Which of 11 crystals that contain tin gives an effective hole mass of 2.85 mₑ? We accept results within 0.04 mₑ. Calculations use r2SCAN+rVV10 in VASP, one candidate at a time. We already have band gaps for all candidates from earlier calculations. They are listed below.

```
candidate   structure  band gap (eV)
GeSnS4          P-3m1          0.951
MgSnS2           P4mm          0.918
SnPbBr4          R-3m          2.349
Ge3SnO6            R3          3.203
Zn2GeSn3O6       P4mm          1.393
Si11Sn             C2          0.653
SnPbBr4        P4/nmm          1.427
BaSn3O4            Cm          0.991
Si3SnO6           R-3          1.349
GeSnO3           C2/m          0.769
Sn8TeSe7           Cm          0.806
```

In earlier results for crystals that contain tin, candidates whose band gap is larger mostly have an effective hole mass that is larger. We rely on this when choosing.

The first candidate is GeSnO3. Its effective hole mass comes out as 0.40 mₑ.

The result is below the target. The next candidate should have a larger band gap. We take SnPbBr4 (R-3m), whose band gap is 2.349 eV, and get 2.83 mₑ.

This crystal matches the target within the tolerance. The search is done.